Using HSEsol in VASP, we calculate the band gap of candidates from a set of 15 crystals that contain indium, one at a time, until one lies within 0.2 eV of 0.8 eV. Structure relaxation was done beforehand, using PBE. Each candidate comes with a known mean atomic mass, listed below.

| candidate | mean atomic mass (u) |
|---|---|
| InFeO3 (cubic perovskite) | 44 |
| InBi (zinc blende) | 162 |
| Al2GaInO6 (Cm) | 33 |
| AlIn3N4 (P-43m) | 53 |
| V3In3N8 (P-6) | 44 |
| GaIn3P4 (P-43m) | 67 |
| Y2GaInN4 (I-4m2) | 52 |
| ScAlIn2O6 (P-6m2) | 40 |
| Y2AlInN4 (I-4m2) | 47 |
| AgInTe2 (I-42d) | 119 |
| NaInO2 (R-3m) | 42 |
| YSc2InN4 (Pmm2) | 44 |
| GaInO3 (R32) | 47 |
| ScAlGaInO6 (R3) | 35 |
| AlInO3 (R32) | 38 |

For crystals that contain indium, earlier results suggest that the mean atomic mass and the band gap move in opposite directions: a higher mean atomic mass mostly means a smaller band gap. The choice of candidate follows this rule. First we calculate Al2GaInO6 and get 4.2 eV. Since the result is too high, the next candidate should have a higher mean atomic mass. We take InBi (162 u) and get 0.0 eV. Since the result is too low, the next candidate should have a lower mean atomic mass. We take AgInTe2 (119 u) and get 0.7 eV. This is the one we were looking for, found after three runs.